I ask which of 11 crystals of space group Cm that contain germanium has a mean nearest-neighbour distance of 2.46 Å, within 0.03 Å, and calculate the mean nearest-neighbour distance for one candidate at a time with PBE in the unnamed plane-wave code.

For every candidate I already have the mean atomic mass, as the following table shows.

```json
[
  {"candidate": "Si8Ge2SnC", "mean atomic mass (u)": 41.7},
  {"candidate": "WMoSi2Ge2", "mean atomic mass (u)": 80.2},
  {"candidate": "Ge2Sb2Te5", "mean atomic mass (u)": 114.1},
  {"candidate": "Na4SiGeS6", "mean atomic mass (u)": 32.1},
  {"candidate": "Si8GeSn2C5", "mean atomic mass (u)": 37.2},
  {"candidate": "Sc2GeSnTe5", "mean atomic mass (u)": 102.1},
  {"candidate": "SiGe", "mean atomic mass (u)": 50.4},
  {"candidate": "Si2Ge3Sn2C", "mean atomic mass (u)": 65.4},
  {"candidate": "HfSi2Ge3", "mean atomic mass (u)": 75.4},
  {"candidate": "Si6Ge2SnC3", "mean atomic mass (u)": 39.0},
  {"candidate": "GePb3TeSe3", "mean atomic mass (u)": 132.3}
]
```

I choose candidates with the help of earlier results for crystals of space group Cm that contain germanium: in these, the mean atomic mass and the mean nearest-neighbour distance mostly rise together, so a higher mean atomic mass points to a larger mean nearest-neighbour distance. Beginning with GePb3TeSe3, I get 2.84 Å. Too high. I therefore pick WMoSi2Ge2, whose mean atomic mass is lower at 80.2 u, and obtain 2.64 Å. A straight line through the last two results puts the target at a mean atomic mass of about 33.3 u. Of the candidates left, Na4SiGeS6 comes nearest with 32.1 u, and it gives 2.38 Å. From the last two results, a straight line points to a mean atomic mass of about 46.9 u. I take SiGe, whose mean atomic mass of 50.4 u is the closest remaining, and get 2.41 Å. The linear estimate through the last two points is a mean atomic mass of 80.9 u. The nearest candidate still open is HfSi2Ge3, with 75.4 u. The result is 2.45 Å. The search is complete after five runs, since this is the crystal sought.